The question here is at which biaxial strain in the (100) plane the minimum optical phonon frequency of TaW (Cmmm) reaches 147 cm⁻¹, within 1 cm⁻¹. I answer it with calculations using PBEsol in VASP. For reference, the settings that can be run are -3.6, -2.4, -1.2 and 0 %. Values in between cannot be computed directly.

I start at 0 %, which gives 141 cm⁻¹. Only one direction is open now. The first run used the setting at the edge of the range and fell short, so the next run uses -1.2 %. Its result is 144 cm⁻¹. Linearly, the last two runs point to about -2.4 %. The run at -2.4 %, as close as the settings allow, gives 147 cm⁻¹. That meets the target: at -2.4 % the value is 147 cm⁻¹, close enough to 147 cm⁻¹. The search took three runs.